The task is to find, among 10 films that contain bromine, one whose electron affinity is 3.13 eV within 0.10 eV. The electron affinity comes from PBEsol calculations in GPAW, run for one candidate at a time. For each candidate, the band gap from earlier calculations is as follows.

\begin{tabular}{lrrr}
\hline
candidate & crystal structure & film & band gap (eV) \\
\hline
CaBr2(001) & Pnnm & 10.8 Å & 4.366 \\
NaAgBrCl(11-20) & R3m & 4.1 Å & 2.690 \\
Cs2PtBr6(110) & Fm-3m & 7.5 Å & 1.595 \\
H4BrN(110) & P-43m & 11.2 Å & 3.830 \\
LiCuBrCl(11-20) & P3m1 & 11.6 Å & 2.289 \\
Cs2Ga2Br3Cl3(110) & Fmm2 & 15.0 Å & 0.957 \\
SrBrF(100) & P4/nmm & 8.3 Å & 4.366 \\
NbSeBr(001) & F-43m & 10.3 Å & 0.192 \\
CsRbSiI5Br(010) & Imm2 & 7.9 Å & 0.668 \\
SrHBr(100) & P4/nmm & 10.5 Å & 3.535 \\
\hline
\end{tabular}

In earlier results for films that contain bromine, the band gap and the electron affinity mostly move in opposite directions. A larger band gap therefore points to a smaller electron affinity, and that guides the choice.

For SrHBr(100), the first candidate, the result is 1.53 eV. The result is below the target, so I moved to a crystal with a smaller band gap, namely LiCuBrCl(11-20) at 2.289 eV. It gives 3.12 eV. That matches the target within the tolerance, so the search stops with this crystal.